### Tuning the density of Mn3Al3IrSn (P-6m2) by biaxial strain in the (0001) plane

To establish the biaxial strain in the (0001) plane at which the density of Mn3Al3IrSn (P-6m2) equaled 8.06 g/cm³ to within 0.01 g/cm³, a series of MACE-MPA-0 calculations was run in MACE 0.3.16. Only the settings -2.4, -1.6, -0.8 and 0 % were available for the calculations.

The search began at -1.6 %, which gave 8.14 g/cm³. Because stretching a crystal usually lowers its density and the last result was too high, the search proceeded to -0.8 %. This run gave 8.05 g/cm³. The target of 8.06 g/cm³ was thus met within the tolerance, and no further runs were made.